Search over the biaxial strain in the (11-20) plane for ZnS (P6_3mc), target band gap 3.43 eV, tolerance 0.01 eV. Method HSE06, program VASP 6.6.1. All structures had been relaxed with r2SCAN prior to the calculations. Settings that can be run are limited to -0.8, 0, +0.8 and +1.6 %.

The first calculation, at 0 %, yields 3.41 eV. With the value too low and only one run so far, the next run is at −0.8 %. It gives 3.44 eV. The target was 3.43 eV, and this result is within tolerance. Done.